This brief searches 11 crystals that contain arsenic for one whose mean nearest-neighbour distance is 2.608 Å, to within 0.040 Å. Each candidate is calculated in turn with PET-OMat-S+D3(BJ), using UPET 0.3.1.

The candidates and their known values of the mean atomic mass are given below.

```
candidate           mean atomic mass (u)
SbAsSe3 (Pnma)                        87
As2Se3 (P2_1/c)                       77
AlGaIn3As5 (Cm)                       82
Al4Sb2AsP (I-42m)                     57
AlAsO4 (I-4)                          28
NbAs (I4_1md)                         84
Al2GaInAsP3 (Pm)                      51
B3As3N8 (Pm)                          26
CdAsP (I2_12_12_1)                    73
Rb4CdAsP (R3m)                        80
In4SbAs2P (Amm2)                      95
```

For crystals that contain arsenic, earlier results suggest that the mean atomic mass and the mean nearest-neighbour distance tend to rise together. Candidates with a higher mean atomic mass are therefore expected to have a larger mean nearest-neighbour distance.

We start with Al4Sb2AsP, which gives 2.472 Å. This is too low, so a crystal with a higher mean atomic mass is tried next: CdAsP, whose mean atomic mass is 73 u. It gives 2.422 Å. For CdAsP, the result moved away from the target. This shows that the mean atomic mass is not the whole story. The search goes on from here. To bring the value up, the search moves to a higher mean atomic mass. With 84 u, NbAs is chosen, and it gives 2.605 Å. This crystal is the one that was looked for, and the search ends here.